At which strain along [100] under uniaxial stress does the volume per atom of Ta2Nb3C5 (Immm) reach 11.421 Å³, within 0.009 Å³? This section answers the question with revPBE calculations in SIESTA 5.4.2. Calculations are available only at -1.5, -0.75, 0, +0.75 and +1.5 %.

The search starts at 0 %, where the result is 11.352 Å³. So far the value is too low. It is known that stretching a crystal usually gives it more volume. The next run accordingly used +1.5 % and obtained 11.443 Å³.

The target lies between the results at 0 % and +1.5 %, so the next run is made at +0.75 %, which lies between them. It gives 11.397 Å³. No available setting meets the tolerance. The results for +0.75 % and +1.5 %, which are neighbours, bracket the target of 11.421 Å³ without reaching it. Of the two, +1.5 % comes closest at 11.443 Å³. Linear interpolation places the target at about +1.14 %.